**Adjusting the share of Se replaced by S to reach a required mean nearest-neighbour distance of PbSe (single layer)**

A mean nearest-neighbour distance of 2.8045 Å, within 0.0060 Å, is targeted for PbSe (single layer) by varying the share of Se replaced by S. All runs were made in VASP with revTPSS. Runs can only be performed at the following settings: 0, 37.5, 50, 87.5 and 100 %.

A first calculation was made at 50 %, giving 2.7422 Å. As the result is too low and the direction is not yet clear from one point, 37.5 % was tried as well. This gives 2.7580 Å. The linear estimate based on the last two points is about 1 %. Since 0 % is the nearest setting that can be used, it was run next and yields 2.8052 Å. That lies within the tolerance, and no further runs were needed.